At which biaxial strain in the (001) plane does the band gap of ZrHf2VO8 (Cmmm) reach 0.57 eV, within 0.01 eV? Calculations with r2SCAN in GPAW are used to answer this. Calculations are available at -3.6, -2.4, -1.2 and 0 % and at no other settings.

A first calculation is made at 0 % and returns 0.50 eV. Too low a value from the first run, made at the end of the available range, leaves only one direction open. The next run therefore uses -1.2 % and gives 0.53 eV. A straight line through the last two runs reaches the target at about -2.8 %. The nearest available setting is -2.4 %, which gives 0.57 eV. Here the result agrees with the target of 0.57 eV to within the tolerance, and the search closes after three runs.